# Which biaxial strain in the (001) plane gives K2TaNbO6 (Pm) the wanted minimum direct gap

Aim: find the biaxial strain in the (001) plane at which K2TaNbO6 (Pm) has a minimum direct gap of 4.563 eV, within 0.030 eV. Calculations with HSE06@PBE in GPAW 26.7.0. The crystal structures were relaxed beforehand with PBEsol. The calculations can be done at -4.5, -3, -1.5 and 0 % and at no other settings.

The first calculation, at 0 %, yields 4.045 eV. The starting setting was the end of the available range, and its value was too low. The search can move in one direction only. Next: -1.5 %, giving 4.398 eV. The step was in the right direction but fell short. At -3 % the result is 4.470 eV. The last two runs, joined by a straight line, put the target near -4.9 %. At -4.5 %, the nearest setting, the result is 4.580 eV. That meets the target 4.563 eV within tolerance. Search stopped after four runs.

Runs, in chronological order:

```
strain (%)  minimum direct gap (eV)
0                             4.045
-1.5                          4.398
-3                            4.470
-4.5                          4.580
```